**Search over pressure for a wanted mean nearest-neighbour distance of Ta2S5 (Cmmm)**

Calculations with PBEsol in GPAW determine the pressure that brings the mean nearest-neighbour distance of Ta2S5 (Cmmm) to 2.362 Å within 0.001 Å. The available settings are limited to 0, 1.5, 3 and 4.5 GPa.

The first run, at 0 GPa, gives 2.372 Å. 3 GPa comes next, because the value is too high and pressure usually brings the atoms closer together. It yields 2.352 Å.

The last two runs, joined by a straight line, put the target near 1.5 GPa. At 1.5 GPa, the closest setting available: 2.362 Å. That matches 2.362 Å within tolerance, and the search stops here, after three runs.